### Pressure that gives CO2 (Cmce) the wanted maximum zone-centre phonon frequency without LO shift

The workflow varies the pressure for CO2 (Cmce). It stops when the calculated maximum zone-centre phonon frequency without LO shift is within 0.50 cm⁻¹ of 2298.91 cm⁻¹. All runs use rVV10 in the unnamed plane-wave code. The available settings are limited to 0, 0.5, 1 and 2 GPa.

At 0 GPa, the first run gives 2293.80 cm⁻¹.

An extreme setting was used first. Its result is too low. This leaves the settings on one side only. The workflow selects 0.5 GPa from them and obtains 2297.30 cm⁻¹.

The direction was right, but the step was too small. A run at 2 GPa, further along, follows. The result is 2303.73 cm⁻¹.

A straight line through the last two runs reaches the target at about 0.88 GPa. The nearest available setting is 1 GPa. The run at 1 GPa gives 2299.01 cm⁻¹.

This value lies within the tolerance. The search is complete after four runs.